Which of 9 crystals of four elements has an elastic constant C12 of 185 GPa, within 6 GPa? This was determined by calculating the elastic constant C12 of one candidate at a time in UPET with PET-OMat-S.

From earlier calculations, mean nearest-neighbour distance is available for every candidate and is given in the table below.

```
candidate          mean nearest-neighbour distance (Å)
Y4MgScIr2 (R-3m)                                 3.059
ZrMn2Ru4Mo (R-3m)                                2.636
GePbTeSe (P4/mmm)                                3.048
NbVCN (P3m1)                                     2.148
NaGdInHg (P4/nmm)                                3.216
Li4InAuPb2 (R-3m)                                2.842
NbMoSiC (P3m1)                                   2.312
Fe2Cu2AsP (P4mm)                                 2.292
VCoRuSi6 (P3m1)                                  2.376
```

For crystals of four elements, earlier results show that a larger mean nearest-neighbour distance mostly goes with a lower elastic constant C12. This was used to guide the choice. Fe2Cu2AsP was calculated first and gives 130 GPa. To bring the result up, NbVCN was tried, having a smaller mean nearest-neighbour distance of 2.148 Å. It gives 181 GPa. This crystal meets the tolerance and is the one that was looked for.